# Pressure and the lattice parameter c of H4CSN2 (P2_1/c)

The task for H4CSN2 (P2_1/c) is to find the pressure that brings its lattice parameter c to 12.96 Å, within 0.01 Å, using PET-MAD-S 1.6+D3(BJ) calculations in UPET. Of all possible settings, only 0, 2, 4 and 8 GPa can be used in a run.

First run at 0 GPa: 13.09 Å.
Current result is too high, and pressure usually shortens the lattice parameters. That points to 2 GPa, which comes out at 12.95 Å.
That is within tolerance, so the search stops here.
For the record, interpolating between the runs puts exactly 12.96 Å near 1.86 GPa.